### Minimum direct gap of WMoSe2S2 (P3m1) as a function of biaxial strain in the (0001) plane

Which biaxial strain in the (0001) plane gives WMoSe2S2 (P3m1) a minimum direct gap of 1.653 eV, within 0.010 eV? Runs with r2SCAN+rVV10 in VASP settle it. Structures had been relaxed with PBE+D3(BJ) before these calculations. Calculations can be done at -0.75, 0, +0.75 and +1.5 % and at no other setting.

At 0 % the result is 1.565 eV. The result is too low, and a single run cannot tell which way to move. At +1.5 % it is 1.401 eV.

A straight line through the last two runs reaches the target at about -0.80 %. The nearest available setting is -0.75 %, which gives 1.653 eV. Close enough to the target. Search finished after three runs.